**A crystal with a set bulk modulus, sought among crystals that contain silver**

Sought: which of 15 crystals that contain silver has a bulk modulus of 182.45 GPa, within 5.00 GPa. The bulk modulus is calculated with MACE-MPA-0 in MACE, one candidate at a time. Values of volume per atom from earlier calculations are given for each candidate in the table below.

| candidate | volume per atom (Å³) |
|---|---|
| AlCuAg2 (P3m1) | 16.0 |
| CoAg2Sn (F-43m) | 16.9 |
| Ta2AgAu (Pmmm) | 17.4 |
| Al8Cu2AgPt (C222) | 16.0 |
| Sc2CuAgO4 (P-6m2) | 13.7 |
| Al8CoNi4Ag (P2/m) | 13.8 |
| Na12In2CuAgO8 (Amm2) | 18.6 |
| ZnAg2SnS4 (I-42m) | 23.6 |
| AgBO2 (I-42d) | 9.5 |
| Al3Ag (Cu3Au type) | 16.7 |
| Co5CuAg6 (P3m1) | 14.8 |
| KLi2Ta2Nb2AgO12 (R3) | 12.5 |
| Ti7Al4Ag3 (P4mm) | 16.6 |
| AgPb3 (Cu3Au type) | 28.3 |
| Ni3Ag2 (R-3m) | 13.8 |

Previous results for crystals that contain silver indicate that a larger volume per atom mostly comes with a lower bulk modulus. Candidates were chosen with this in mind.

A first calculation, for AgPb3, gives 41.00 GPa. Since the last value falls short of the target, a candidate with a smaller volume per atom is chosen. Ni3Ag2 (13.8 Å³) gives 134.88 GPa. Too low. Next comes AgBO2, whose volume per atom is smaller (9.5 Å³). Result: 177.50 GPa. This crystal matches the target, so the search is stopped. Total: three runs.